The aim was to identify, among 10 crystals that contain gallium, a crystal whose minimum direct gap equals 2.289 eV to within 0.070 eV. Calculations at the r2SCAN+D4 level were run with the unnamed plane-wave code for one candidate at a time.

From earlier calculations, the following values of volume per atom are available for the candidates.

| candidate | volume per atom (Å³) |
|---|---|
| GaBPN (P-6m2) | 16.51 |
| Be2GaCuS4 (I-42m) | 16.24 |
| GaP (R-3m) | 20.11 |
| AlGa3As2P2 (Cm) | 21.28 |
| Ga5SbAsP3 (R3m) | 22.08 |
| GaCuSiO4 (Cc) | 11.13 |
| GaIn3Cd2O8 (R-3m) | 13.15 |
| GaCuO2 (R-3m) | 10.78 |
| GaInSeS (P-6m2) | 25.56 |
| GaAlSb2 (R3m) | 28.83 |

For crystals that contain gallium, it was found earlier that the minimum direct gap is mostly smaller where the volume per atom is larger. This trend is used in selecting candidates.

Ga5SbAsP3 was calculated first, yielding a minimum direct gap of 0.192 eV.

The value falls short of the target. Accordingly, GaCuO2, whose volume per atom is smaller at 10.78 Å³, was calculated next and yielded 2.246 eV.

This crystal meets the tolerance and is recorded as the result of the search, which required two runs.